Using SevenNet with SevenNet-0, the bulk modulus was computed candidate by candidate to find which of 10 crystals that contain carbon comes to 311.9 GPa within 8.0 GPa. Earlier calculations provide the volume per atom of each candidate, as given in the table below.

| candidate | structure | volume per atom (Å³) |
|---|---|---|
| ZrW3C2 | P6_3/mmc | 13.93 |
| CuAg2SeC3S2N3 | Cm | 22.15 |
| TaW2CN2 | Cm | 10.67 |
| Hf5Al2C3 | R-3m | 16.06 |
| TaNbC2 | P4/mmm | 11.34 |
| Zr4AlGaC2 | P-6m2 | 17.50 |
| Si6GeC7 | R3m | 10.74 |
| TiNbCN | P3m1 | 10.81 |
| TiCrC | P3m1 | 11.51 |
| TiWC | P3m1 | 12.97 |

For crystals that contain carbon, earlier results indicate that the bulk modulus is mostly lower where the volume per atom is larger. This relation was used to choose candidates.

For Zr4AlGaC2, the first candidate, the result is 119.5 GPa. Since the value is below the target, the next choice is TaW2CN2, whose volume per atom is smaller at 10.67 Å³. The result is 330.6 GPa. Next, TaNbC2 is chosen, since its volume per atom of 11.34 Å³ lies nearest to 11.28 Å³, where a straight line through the last two results meets the target. It gives 307.3 GPa. Hence this crystal is the one being looked for, and no further candidates need to be examined.